The band gap of Ga5InN6 (Cm) depends on the share of Ga replaced by Al, and the task is to find the setting at which it equals 1.178 eV within 0.060 eV. All calculations use PBEsol in VASP 6.6.1. Only the settings 0, 20, 60, 80 and 100 % are available for the runs.

The first calculation, at 20 %, gives 1.402 eV.

The value lies above the target. Since one run alone does not indicate the direction to take, a second calculation is done at 80 %, which gives 2.294 eV.

The last two runs define a straight line that crosses the target at about 5 %. Of the available settings, 0 % is closest, and it yields 1.202 eV.

This is close enough to the target to end the search, which took three runs in total.